# Search over pressure for a given lattice parameter c of Si5Ge3Sn2 (R3m)

The aim is to find the pressure at which the lattice parameter c of Si5Ge3Sn2 (R3m) reaches 49.20 Å, to within 0.02 Å. This is answered with LDA calculations in CP2K. Only the settings 0, 0.5, 1 and 2 GPa are available for these runs.

The first run, at 0 GPa, gives 49.37 Å. The value so far is too high. Since pressure usually shortens the lattice parameters, the next setting lies on the side this indicates, and 1 GPa gives 49.19 Å. This is within tolerance of the target, so the search ends here. Interpolation between the results puts the setting for exactly 49.20 Å at approximately 0.944 GPa.